The strain along [010] under uniaxial stress is sought at which the volume per atom of Zr3HfSe12 (Cm) reaches 23.48 Å³, within 0.04 Å³. This is answered by calculations with r2SCAN+D3(BJ) in the unnamed code. Runs are possible only at -3, -1.5, 0, +1.5 and +3 %.

The first run is made at 0 %. It gives 23.87 Å³.
The present value is too high. The side to search is set by a known relation: stretching a crystal usually gives it more volume. Accordingly -1.5 % is used. It yields 23.67 Å³.
From a linear estimate, the target is expected near -2.9 %. So -3 % is used, as the closest setting. The result is 23.47 Å³.
This lies within the tolerance of the target. The search is finished after three runs.